Finding the pressure at which ScBP2 (P-3m1) reaches a target density

For ScBP2 (P-3m1), the aim is to find the pressure at which the density comes to 3.303 g/cm³, within 0.009 g/cm³, using MACE-MPA-0 calculations in MACE 0.3.16. Only the settings 0, 2.5, 5 and 7.5 GPa were available for the runs.

A first run is made at 7.5 GPa and gives 3.425 g/cm³. It is known that pressure raises the density. With the present value too high, the next run therefore uses 2.5 GPa, which yields 3.308 g/cm³. Here the tolerance is met, and the search stops after two runs in total.